**Finding the share of Si replaced by C that gives Si (P6_3/mmc) its wanted Debye temperature**

This search asks at which share of Si replaced by C Si (P6_3/mmc) reaches a Debye temperature of 633 K, within 30 K. VASP with PBEsol supplies the values. Only the settings 0, 25, 50, 75 and 100 % are available for a run, and the search stays within them.

The first run, at 75 %, gives 1451 K. The result lies above the target, and one run leaves the direction open. We therefore calculate at 25 % and find 701 K. The direction is right, the step too small. At 0 %, further along, we obtain 620 K. The search ends here, since the result matches 633 K within the tolerance. Between the runs, the value would equal 633 K exactly at about 4.0 %.